A target mean nearest-neighbour distance among crystals of space group P3m1

Which of 14 crystals of space group P3m1 reaches a mean nearest-neighbour distance of 1.77 Å, within 0.03 Å, is settled by calculation. With PET-OMAD-S in UPET 0.3.1, the candidates are treated one at a time. For every candidate the mean atomic mass is already known, and the table below lists it.

```
candidate   mean atomic mass (u)
ScAlGa2N4                   33.4
Al6CoCu2Ag                  45.6
BaGaGeH                     70.2
Ga2InBi3                   146.9
Pd4TeSe7                    92.2
AlGa2Sb2As                  80.8
HfTa4WC6                    96.5
ScAl2BN4                    20.7
MgZnCd2S4                   55.3
Si2GePbO8                   38.7
B3AsP2                      28.2
ZrHf3Al2C2                  88.1
LuCuS2                      75.7
MgZnO2                      30.4
```

Within crystals of space group P3m1, earlier results show a higher mean atomic mass mostly paired with a larger mean nearest-neighbour distance, and this is what guides the choice here.

1. The search starts with HfTa4WC6. Its mean nearest-neighbour distance is 2.21 Å.
2. To bring the value down, we move to a lower mean atomic mass and take Al6CoCu2Ag, at 45.6 u. The calculation gives 2.42 Å.
3. Against expectation, Al6CoCu2Ag ends up further from the target. The mean atomic mass is a guide, not a law, and the search continues. Since the value is too high, the next candidate is ScAl2BN4, with a lower mean atomic mass of 20.7 u. Its result is 1.79 Å.

This crystal is therefore the one we were looking for.